### Which of the crystals that contain bismuth has the minimum direct gap we want?

Which of 10 crystals that contain bismuth has a minimum direct gap of 2.97 eV, within 0.10 eV? Calculations with HSE06@PBE in GPAW, one candidate at a time, can find out. The structures themselves come from an earlier relaxation with PBEsol.

Known values of mean atomic mass for all candidates are collected below.

```
candidate	structure	mean atomic mass (u)
BiSbO4	Cmmm	65.79
GaBiO3	R-3c	65.34
AgBiF4	Cmmm	65.47
LiZr2BiO6	C2/m	49.44
Ca2MgBi2H4O10	P-1	36.13
Na6BiSbO8	P2	37.29
AlBBiAs	R3m	80.42
K4CdBi2	R-3m	98.11
NaLiBi2Se4	P4mm	95.47
LiBiO2	I4_1/amd	61.98
```

Among crystals that contain bismuth, a higher mean atomic mass has mostly gone together with a smaller minimum direct gap in earlier results, and that pattern guides the search.

A calculation for NaLiBi2Se4 opens the search and yields 0.46 eV. Since the value is below the target, LiZr2BiO6 follows, its mean atomic mass of 49.44 u being lower. It returns 4.13 eV. A linear estimate aims at a mean atomic mass of about 63.99 u, and GaBiO3, at 65.34 u, is the nearest candidate remaining. It gives 3.77 eV. Since the value is above the target, AlBBiAs follows, its mean atomic mass of 80.42 u being higher. It returns 0.89 eV. The last two points suggest, along a straight line, a mean atomic mass near 69.53 u. Among those left, BiSbO4 is closest at 65.79 u, and its result is 2.93 eV. This crystal fits, and the search ends here.